# Finding the biaxial strain in the (0001) plane at which Al2SbAs (R3m) reaches a given strain normal to the plane

Which biaxial strain in the (0001) plane gives Al2SbAs (R3m) a strain normal to the plane of -0.529 %, within 0.070 %? Runs with PBE+D3 in CP2K settle the question. Calculations are available only at the following settings: -1.5, -0.75, +0.75 and +1.5 %.

Starting at -1.5 %, the value comes out as 0.749 %. Because a crystal that is stretched in a plane usually gets thinner across it and the value so far is too high, +0.75 % is the setting to try next. It gives -0.366 %.

Moving further in the same direction, the run at +1.5 % gives -0.723 %. No available setting meets the target of -0.529 %. The results for the neighbouring settings +0.75 % and +1.5 % bracket it, but neither lies within the tolerance. The closest is +0.75 %, with -0.366 %. A straight line between the two results reaches the target at about +1.09 %.